The question addressed here is what strain along [0001] under uniaxial stress gives Ta2N (P-31m) a density of 15.342 g/cm³, within 0.010 g/cm³. It is answered by a sequence of PET-OMat-S calculations in UPET. Calculations are available only at the following settings: -1.2, 0, +1.2 and +2.4 %.

The search begins at 0 %, where the result is 15.430 g/cm³. So far the result is too high. It is known that stretching a crystal usually lowers its density. The search therefore moves to +2.4 %, which yields 15.308 g/cm³. The straight line defined by the last two runs meets the target at approximately +1.7 %. The next run is therefore made at +1.2 %, the nearest available setting, giving 15.371 g/cm³. The search ends without a setting that satisfies the tolerance. The results for +1.2 % and +2.4 %, which are adjacent among the available settings, bracket the target of 15.342 g/cm³, yet both fall outside the tolerance. The nearest result is 15.371 g/cm³, at +1.2 %. A straight line between the two points meets the target at approximately +1.8 %.